Which pressure gives LaAgSO (P3m1) a mean nearest-neighbour distance of 2.3824 Å, within 0.0009 Å? This is found by calculation, with PET-OMAD-S+D3(BJ) in UPET. The choice is restricted to 0, 0.5, 1 and 1.5 GPa.

First run at 0 GPa: the result is 2.3926 Å. So far the result is too high. It is known that pressure usually brings the atoms closer together. The search therefore moves to 1 GPa, which gives 2.3823 Å.

This lies close enough to the target of 2.3824 Å, and the search stops after two runs. Between the runs, an interpolation puts exactly 2.3824 Å at about 0.990 GPa.